Calculations with PET-MAD-S 1.6 in UPET are run on 13 crystals that contain copper, one after the other, until one has a bulk modulus of 74 GPa within 3 GPa. For each candidate, the volume per atom from earlier calculations is shown in the table.

```
candidate	structure	volume per atom (Å³)
Al2CuAu	P3m1	15.22
Cu3I2Br	Cm	25.67
ZnCu2GeSe4	Ama2	21.84
Cu3SbS4	Amm2	18.69
CuAgBr2	P-4m2	26.11
InCu3	Cu3Au type	13.84
Cu2HgSiSeS3	Cm	20.00
CuAg3Br4	P-43m	28.23
GaCuW2O8	P2	10.70
Cs2CuBiI6	P4/mmm	42.88
ThCu2Si2	P4/nmm	16.48
Sc4Cu3Au	Im-3m	17.77
AlCuBrN	I2_12_12_1	16.32
```

Earlier results for crystals that contain copper show that those with a larger volume per atom mostly have a lower bulk modulus. This guides the choice.

The first candidate is AlCuBrN. Its bulk modulus comes out at 88 GPa. This is too high. A crystal with a larger volume per atom is next: Cu3SbS4, with 18.69 Å³. It gives 72 GPa. This crystal is the one that was looked for.